## A worked search: the density of states near the Fermi level of crystals of space group Immm that contain nitrogen

In this example we had 9 crystals of space group Immm that contain nitrogen and wanted to find one with a density of states near the Fermi level of 0.444 states/eV per atom, within 0.009 states/eV per atom. We calculated the density of states near the Fermi level with PBEsol in VASP, one candidate at a time.

Earlier calculations had given us the volume per atom for each candidate. The table below lists them.

```
candidate  volume per atom (Å³)
Nb2WCN2                  10.638
Ti2WN3                    9.511
Ti3V2N5                   8.964
Nb3V2CN4                  9.836
Ti2TaN3                   9.735
Ti2NbCN2                  9.907
ZrNb2CN2                 11.289
Ti4TaN5                   9.571
ZrV4N5                    9.225
```

Among crystals of space group Immm that contain nitrogen, a larger volume per atom had mostly gone together with a lower density of states near the Fermi level in earlier results. This pattern helped us decide which candidate to try.

1. As the first candidate we took Ti2TaN3. The result was 0.408 states/eV per atom.
2. Too low. We moved to a crystal with a smaller volume per atom and chose Ti2WN3, at 9.511 Å³. Its result was 0.440 states/eV per atom.

This crystal met the target of 0.444 states/eV per atom within the tolerance, so we stopped.